This section determines the share of Cl replaced by Br at which the formation energy of Mg4AsCl5 (P-62m) reaches -1.258 eV/atom, within 0.010 eV/atom, using PBEsol calculations in VASP. Runs can be carried out at 0, 20, 60, 80 and 100 %, and at no other setting.

At 20 %, the initial run gives -1.420 eV/atom. The result lies below the target. Since one run alone does not indicate the direction, a second run follows at 0 %, giving -1.461 eV/atom.

Following a straight line through the two latest results leads to about 99 %. The nearest setting, 100 %, produces -1.260 eV/atom. With the result inside the tolerance, the search is complete after three runs.

All runs described above appear in the table below, in the order of their execution.

| share replaced (%) | formation energy (eV/atom) |
|---|---|
| 20 | -1.420 |
| 0 | -1.461 |
| 100 | -1.260 |